**Share of Ge replaced by Si as a handle on the lattice parameter c of MgCo6Ge6 (P6/mmm)**

We look for the share of Ge replaced by Si that gives MgCo6Ge6 (P6/mmm) a lattice parameter c of 7.622 Å, within 0.010 Å, using r2SCAN calculations in the unnamed plane-wave code. Keep in mind that calculations are possible at 0, 33.3, 66.7, 83.3 and 100 % only.

A first calculation at 83.3 % yields 7.438 Å. With the result below the target and only one run done, the direction is unclear. A run at 33.3 % gives 7.510 Å.

Since the last step did not go far enough, we continue to 0 % and get 7.616 Å. With 7.616 Å at 0 %, the search is finished after three runs.